MoSiC2 (P-4m2): locating the biaxial strain in the (001) plane that yields a chosen volume per atom

Using PBE in ABINIT, runs on MoSiC2 (P-4m2) are made at several values of biaxial strain in the (001) plane until the volume per atom comes to 12.116 Å³, within 0.020 Å³. No settings other than 0, +1, +2 and +3 % could be computed in this series.

The first run, at 0 %, gave 11.858 Å³. Given that stretching a crystal usually gives it more volume, a value that is too low indicates on which side the next setting should lie. Accordingly, +1 % was chosen and gave 11.986 Å³. A linear estimate from the last two results places the target near +2.0 %. The run at +2 %, the closest setting available, gave 12.111 Å³. This result falls within the accepted tolerance around the target of 12.116 Å³. No further setting was tested.